For Zn4Te3Se (R3m), we look for the strain along [0001] under uniaxial stress at which the minimum direct gap comes to 0.641 eV, allowing a deviation of 0.007 eV. Each run uses PBEsol+D3 in SIESTA. Before these calculations, all structures were relaxed with a different method, PBE. Calculations are available only at the following settings: -1.5, -0.75, 0, +0.75 and +1.5 %.

We begin at 0 % and obtain 0.711 eV. This is too high. With one point we cannot tell which way to go, so a second run is made at -0.75 %. It gives 0.744 eV. The linear estimate from the last two runs is about +1.59 %. Taking the nearest setting, +1.5 %, we find 0.637 eV. This is within the tolerance, so the search ends.